## NaLaTi2O6 (Fm-3m): finding the pressure that gives a chosen lattice parameter a

The target is a lattice parameter a of 7.7028 Å for NaLaTi2O6 (Fm-3m), to within 0.0040 Å. Runs with PBEsol in Quantum ESPRESSO at different values of the pressure are used to locate it. We were able to run the calculations at 0, 1.5, 3 and 6 GPa, and at no other settings.

Starting at 0 GPa, we obtain 7.7194 Å. With the value too high, the choice of the next setting follows from the fact that pressure usually shortens the lattice parameters. Accordingly, 3 GPa is tried next, and it yields 7.6818 Å.

Drawing a straight line through the two most recent points gives roughly 1.3 GPa for the target. The closest setting we can use is 1.5 GPa, and it yields 7.7002 Å. The search is therefore complete after three runs.